### Solving for biaxial strain in the (001) plane: the in-plane stress of Si2GeO6 (C222)

The task: find the biaxial strain in the (001) plane at which Si2GeO6 (C222) has an in-plane stress of -1.182 GPa, to within 0.200 GPa. We compute with rigid-ion Morse in LAMMPS. Only -1.6, -0.8, +0.8 and +1.6 % are available as settings for the runs.

We start at +0.8 % and obtain 1.037 GPa.

The current result is too high. We use the fact that more stretching needs more tensile stress and choose -0.8 % as the next setting. This run gives -1.057 GPa. This matches the target -1.182 GPa within the tolerance, so no further run is needed. The search uses two runs.